Finding the pressure that gives LaLuMgO4 (Aem2) a chosen volume per atom

In this search, the setting that changes is the pressure, and the goal is a volume per atom of 12.315 Å³ for LaLuMgO4 (Aem2), within 0.030 Å³. All runs use r2SCAN in VASP 6.6.1. Only the following settings can be computed: 0, 2, 4 and 6 GPa.

We begin at 0 GPa, which gives 12.819 Å³. It is known that pressure lowers the volume per atom. Because the result obtained so far is too high, the next run uses 4 GPa, and it yields 12.474 Å³. A straight line through the last two runs reaches the target at about 5.8 GPa. The nearest available setting is 6 GPa, which gives 12.318 Å³. This is close enough to the target of 12.315 Å³, so the search stops after three runs.